Search over biaxial strain in the (001) plane for a wanted volume per atom of Ni2SiGe (P2_1)

Which biaxial strain in the (001) plane gives Ni2SiGe (P2_1) a volume per atom of 11.83 Å³ within 0.01 Å³? Runs with PBEsol in VASP answer this. Only the settings -2.4, -1.6, -0.8 and 0 % are available for runs.

At 0 %: 11.93 Å³.

It is known that stretching a crystal usually gives it more volume. With the value too high, this favours -0.8 %, which gives 11.88 Å³.

A straight line through the last two runs reaches the target at about -1.60 %. The nearest available setting, -1.6 %, gives 11.86 Å³.

The last two runs, joined by a straight line, put the target near -2.80 %. At -2.4 %, the closest setting available: 11.83 Å³.

The search is complete after four runs, as this result lies within tolerance.